The question is at which biaxial strain in the (001) plane the mean nearest-neighbour distance of CoCu3 (Pmmm) reaches 2.511 Å, within 0.002 Å. Calculations with MEAM in LAMMPS answer it. The only settings that can be computed are 0, +1, +2 and +3 %.

We begin with a run at 0 %. This gives 2.529 Å.

With the starting setting at the edge of what is available and its result above the target, the search can only proceed in one direction. It moves to +2 %, where the calculation returns 2.510 Å.

That meets the target of 2.511 Å. No further runs are needed.

If we interpolate between the runs, exactly 2.511 Å corresponds to about +1.89 %.